**Determination of the strain along [110] under uniaxial stress that gave CaF2 (fluorite) the wanted volume per atom**

The objective was a volume per atom of 13.581 Å³ (tolerance 0.008 Å³) for CaF2 (fluorite), adjusted through the strain along [110] under uniaxial stress. Runs were done in VASP with r2SCAN. The calculations could be set up at -1.5, -0.75, 0, +0.75 and +1.5 % and at no other settings.

At 0 %, the initial run yielded 13.500 Å³. Because stretching a crystal usually gives it more volume, and because the value so far was too low, the search continued with +1.5 %. This run gave 13.580 Å³. That value lay within the tolerance, and the search was closed.